Sought: the pressure at which AgAuPd6Sn4 (P-3m1) has a volume per atom of 17.59 Å³, within 0.04 Å³. Calculations with PBE in Quantum ESPRESSO 7.5. Only the settings 0, 1.5, 3 and 6 GPa are available for runs.

At 0 GPa the value is 17.79 Å³. Current value: too high. Because pressure lowers the volume per atom, the search moves to 3 GPa and obtains 17.38 Å³. A straight line through the last two results points to about 1.5 GPa. The nearest setting, 1.5 GPa, gives 17.58 Å³. The search is complete after three runs, as this result lies within tolerance.